We look for the share of Cd replaced by Hg at which CdTe (zinc blende) has a volume per atom of 36.39 Å³. A deviation of up to 0.03 Å³ is accepted. The calculations use PBE in the unnamed plane-wave code. The available settings are limited to 0, 25, 50, 75 and 100 %.

At 0 %, the first run gives 36.23 Å³.

The first run was made at a setting at one end of the range, and its value was too low, so only settings on one side remain. The next run therefore uses 50 %, which gives 36.54 Å³.

A straight line through the two latest runs suggests about 26 %. The run is made at 25 %, the closest available setting. It gives 36.37 Å³.

That meets the target of 36.39 Å³. No further runs are needed.